This memo records a search for the pressure at which In5Ni2Ag2Bi (P3m1) reaches a mean nearest-neighbour distance of 2.7456 Å, give or take 0.0010 Å. All runs use PBEsol in VASP. My runs are limited to 0, 0.5, 1, 1.5 and 2 GPa.

A first calculation at 0 GPa yields 2.7484 Å.

The value so far is too high. Since pressure usually brings the atoms closer together, I moved to 0.5 GPa, which gave 2.7426 Å. The search ends without a match. Between the neighbouring settings 0 GPa and 0.5 GPa the result crosses 2.7456 Å, but neither run is within tolerance. I record 0 GPa as the closest, with 2.7484 Å, and estimate by straight-line interpolation that 2.7456 Å would be reached at about 0.24 GPa.